Question: at which shear strain between [001] and [100] does the mean nearest-neighbour distance of YZnPt (I4mm) reach 2.772 Å, within 0.001 Å? We answer this with PBEsol calculations in VASP. Runs are only possible at 0, +0.75, +1.5 and +2.25 %.

Starting point: 0 %. This gives 2.798 Å. Run one sat at the edge of the available settings. The value it gave was too high. So the search can only move one way from here. Next up is +1.5 %, which gives 2.780 Å. From a linear estimate, the target lies at about +2.17 %. We pick +2.25 %, the nearest available setting, and get 2.772 Å. That is close enough to 2.772 Å. We stop after three runs.